Matching a wanted mean nearest-neighbour distance within a set of crystals that contain antimony

This search looks among 15 crystals that contain antimony for one with a mean nearest-neighbour distance of 2.6024 Å, within 0.0300 Å. Candidates are calculated one by one with PBEsol in Quantum ESPRESSO 7.5.

The candidates and their known mean atomic masses are listed below.

| candidate | structure | mean atomic mass (u) |
|---|---|---|
| AlGa4SbAs4 | I-4m2 | 72.73 |
| Zn3GaNi3Sb | Amm2 | 70.46 |
| InAuSb2 | P3m1 | 138.83 |
| Al3GaSb2As2 | Pm | 68.00 |
| In5Sb4As | R3m | 113.61 |
| MgSiSb2 | R3m | 73.98 |
| Al2InSbN4 | Pm | 43.32 |
| In5SbP2N2 | R3m | 78.58 |
| LiCr4SbO8 | I-4m2 | 33.19 |
| Al2SbP3 | P3m1 | 44.77 |
| Mn2CoSb | F-43m | 72.64 |
| AlSb3P4 | P-4m2 | 64.52 |
| AlB2SbP2 | P3m1 | 38.72 |
| AlGa2Sb2As | I-4m2 | 80.81 |
| SnSb | rock salt | 120.23 |

Among crystals that contain antimony, a higher mean atomic mass mostly goes with a larger mean nearest-neighbour distance. This follows from earlier results and guides the search.

For SnSb, the first candidate, the calculated mean nearest-neighbour distance is 3.0423 Å.

The result is above the target. The next choice is MgSiSb2, with a lower mean atomic mass of 73.98 u. It gives 2.6045 Å.

This crystal meets the target. The search took two runs.